Among 14 films that contain tin, we want the one that reaches an ionisation energy of 4.42 eV, within 0.01 eV. We compute the ionisation energy with PBE in VASP 6.6.1, one crystal after another. We take the crystal structures as relaxed beforehand with PBEsol, and compute everything here on top of them. We know the band gap of every candidate from earlier calculations. The table shows them.

| candidate | crystal structure | film | band gap (eV) |
|---|---|---|---|
| SnTe(001) | rock salt | 9.4 Å | 0.2 |
| Sn5Se4S(11-20) | R-3m | 4.2 Å | 1.2 |
| SiGe3Sn2(11-20) | P3m1 | 8.4 Å, H-capped | 0.9 |
| Sn2SeS(11-20) | R-3m | 8.3 Å | 0.8 |
| SnPb4Se5(010) | R-3m | 4.3 Å | 1.3 |
| SnPbTeSe(11-20) | R3m | 8.8 Å | 0.7 |
| GeSnO4(010) | Cmmm | 13.1 Å | 1.0 |
| SnPb4TeSe4(11-20) | R3m | 8.7 Å | 0.8 |
| SnPbTeS(11-20) | R3m | 8.6 Å | 0.9 |
| Ge2SnTe3(010) | Cm | 8.5 Å | 0.5 |
| Ge4SnTe5(010) | Cm | 8.4 Å | 0.5 |
| Ge3Sn(10-10) | P-3m1 | 7.2 Å, H-capped | 0.6 |
| GeSn4Te2S3(010) | R3m | 8.3 Å | 0.8 |
| Si2Ge3Sn(11-20) | P3m1 | 6.1 Å, H-capped | 1.5 |

For films that contain tin, earlier results tell us something useful: when the band gap is larger, the ionisation energy is mostly higher too. So we let the band gap steer the search.

The first candidate is SnPb4TeSe4(11-20), which gives 4.52 eV. Since we're above the target, we try SnPbTeSe(11-20), with its smaller band gap of 0.7 eV. It gives 4.54 eV. Here SnPbTeSe(11-20) pulls us away from the target, contrary to what band gap suggests. So band gap is not all that matters, and we continue. Since we're above the target, we try Ge3Sn(10-10), with its smaller band gap of 0.6 eV. It gives 4.42 eV. That matches what we want, so this crystal is our answer.